There are 16 crystals that contain iron to choose from. We want one with a formation energy of -2.311 eV/atom, give or take 0.100 eV/atom. Each candidate is calculated in turn with PBE in CP2K.

Earlier calculations give the mean nearest-neighbour distance of each candidate. The table lists them.

| candidate | mean nearest-neighbour distance (Å) |
|---|---|
| MnFePd (P3m1) | 2.63 |
| LaFeAsO (P4/nmm) | 2.36 |
| TaFePb2O6 (Fm-3m) | 2.17 |
| FeNi (CsCl type) | 2.48 |
| InFeBi2O6 (R3) | 2.12 |
| Sc3Hf3FeTe2 (Amm2) | 2.77 |
| FeCoW4B4 (C2/m) | 2.10 |
| ScFeO3 (R32) | 2.03 |
| La2FeBiO6 (R-3) | 2.16 |
| FeCo (CsCl type) | 2.47 |
| NbAlFe2 (Heusler) | 2.56 |
| FeCuSi4 (R-3m) | 2.32 |
| LaSc2FeO6 (R3) | 2.08 |
| Fe2PdPt (I4/mmm) | 2.69 |
| InFe3 (Cu3Au type) | 2.70 |
| BiFeO3 (R3c) | 2.03 |

Earlier results for crystals that contain iron show a pattern. Those with a larger mean nearest-neighbour distance mostly have a higher formation energy. This guides the choice of the next candidate.

1. For InFe3, the first candidate, the formation energy is 0.169 eV/atom.
2. The result is above the target. We turn to a crystal with a smaller mean nearest-neighbour distance: ScFeO3, at 2.03 Å. Its result is -2.353 eV/atom.

The result is within the tolerance of the target value. This crystal is the answer.